# Search over biaxial strain in the (0001) plane for a given volume per atom of MgZnCdO3 (P3m1)

This search determines the biaxial strain in the (0001) plane that gives MgZnCdO3 (P3m1) a volume per atom of 13.12 Å³ within 0.01 Å³. Each run is a PBEsol calculation in the unnamed plane-wave code. The available settings are limited to -0.5, 0, +0.5 and +1 %.

The initial run is at 0 %. It gives 13.18 Å³.

The value so far is too high. Since stretching a crystal usually gives it more volume, the next setting is -0.5 %, which gives 13.12 Å³.

This meets the target within the tolerance. The search ends after two runs.